Screening of crystals that contain titanium for a chosen formation energy

Here the question is which of 9 crystals that contain titanium reaches a formation energy of -2.702 eV/atom within 0.100 eV/atom, answered by calculating one candidate at a time with r2SCAN in the unnamed plane-wave code. Listed below is the mean nearest-neighbour distance for each candidate, as known from earlier calculations.

| candidate | structure | mean nearest-neighbour distance (Å) |
|---|---|---|
| Ti2SiGeO8 | I-4m2 | 1.7255 |
| TiMoN | I-4m2 | 2.0861 |
| TiWO4 | Pmn2_1 | 1.9374 |
| TiTaW2 | P4mm | 2.7461 |
| TiCdN2 | P3m1 | 2.0901 |
| Ti3C2N | P-3m1 | 2.1334 |
| Ti4Mo3N7 | C2/m | 2.0858 |
| Zr2TiNbN4 | P4/mmm | 2.2338 |
| TiZnAg2 | Heusler | 2.7535 |

Earlier results for crystals that contain titanium show that those with a larger mean nearest-neighbour distance mostly have a higher formation energy. This trend guided the choice of candidates.

The search opens with Ti4Mo3N7, whose formation energy comes out at -1.270 eV/atom. The value lies above the target. The search therefore moves to Ti2SiGeO8, whose mean nearest-neighbour distance of 1.7255 Å is smaller, and obtains -2.728 eV/atom. This crystal is therefore the one sought, and the search ends here.